## Locating a given band gap among crystals of space group I-42d

Calculations with PBE0@PBE in GPAW are used to find, among 13 crystals of space group I-42d, one whose band gap equals 3.8 eV within 0.1 eV. One candidate is calculated at a time. The crystal structures were relaxed beforehand with PBE. For every candidate, the mean atomic mass is available in advance, as shown here.

```json
[
  {"candidate": "SnS2", "mean atomic mass (u)": 61},
  {"candidate": "Zn2SiO4", "mean atomic mass (u)": 32},
  {"candidate": "Hf2GeN4", "mean atomic mass (u)": 69},
  {"candidate": "BeSiN2", "mean atomic mass (u)": 16},
  {"candidate": "HfS2", "mean atomic mass (u)": 81},
  {"candidate": "MgSiN2", "mean atomic mass (u)": 20},
  {"candidate": "LiAgF2", "mean atomic mass (u)": 38},
  {"candidate": "AuBS2", "mean atomic mass (u)": 68},
  {"candidate": "AlAgSe2", "mean atomic mass (u)": 73},
  {"candidate": "GaAgTe2", "mean atomic mass (u)": 108},
  {"candidate": "SiO2", "mean atomic mass (u)": 20},
  {"candidate": "ZnBeS2", "mean atomic mass (u)": 35},
  {"candidate": "Hf2SiN4", "mean atomic mass (u)": 63}
]
```

The choice of candidate is guided by earlier results for crystals of space group I-42d: where the mean atomic mass is higher, the band gap is mostly smaller. Calculated first, Zn2SiO4 has a band gap of 5.2 eV. As the result exceeds the target, the next candidate should have a higher mean atomic mass. Hf2SiN4, with 63 u, yields 3.5 eV. The straight line through the two most recent results reaches the target at a mean atomic mass of about 58 u. SnS2, whose mean atomic mass of 61 u is nearest, yields 3.5 eV. Too low, so the search moves to a lower mean atomic mass. LiAgF2, with 38 u, gives 4.0 eV. After four runs, the search is complete and has not found the wanted crystal. The interval from 38 u to 61 u is where its mean atomic mass is expected to lie, judging by the results so far and the search rule, yet no remaining candidate falls inside it. The value closest to the aim of 3.8 eV was 4.0 eV, obtained for LiAgF2.